## Search over shear strain between [001] and [110] for a chosen minimum direct gap of Mg3CdTe4 (P-43m)

Goal: find the shear strain between [001] and [110] that brings the minimum direct gap of Mg3CdTe4 (P-43m) to 1.70 eV, give or take 0.01 eV. Method: PBE, code: VASP. Runs are possible only at 0, +1.12, +2.25 and +3.38 %.

Our first setting is 0 %. It gives 1.77 eV. Because the first run already used an extreme setting and its value was too high, the search can only move in one direction. We tried +2.25 % next, which gives 1.70 eV. This is close enough to the target of 1.70 eV, and the search stops after two runs.